Task: among 10 crystals that contain ruthenium, find one with a density of states near the Fermi level of 0.25 states/eV per atom, within 0.02 states/eV per atom. Method: HSEsol. Program: the unnamed code. One candidate per run. For each candidate, earlier calculations provide the volume per atom. These values are listed below.

| candidate | structure | volume per atom (Å³) |
|---|---|---|
| Ta2NbRuN4 | Pmm2 | 10.4 |
| Al3NiCuRu | Amm2 | 12.8 |
| RuMo2 | I4/mmm | 14.6 |
| PtRu3 | Cu3Au type | 13.4 |
| NiRuSi2 | P4mm | 11.9 |
| Al3NiCuRu | P4mm | 12.5 |
| Ta2Ru | I4/mmm | 16.1 |
| RuMo | Pmma | 14.0 |
| Nb2Ru | I4/mmm | 16.0 |
| TiRu2MoN4 | P3m1 | 9.7 |

The choice uses a trend seen before in crystals that contain ruthenium. Crystals of this kind with a larger volume per atom mostly have a higher density of states near the Fermi level.

Run 1 is for RuMo. It gives 0.84 states/eV per atom.

Above the target. Next candidate: Ta2NbRuN4, with a smaller volume per atom of 10.4 Å³. Result: 0.24 states/eV per atom.

It matches 0.25 states/eV per atom within the tolerance. The search ends with this crystal.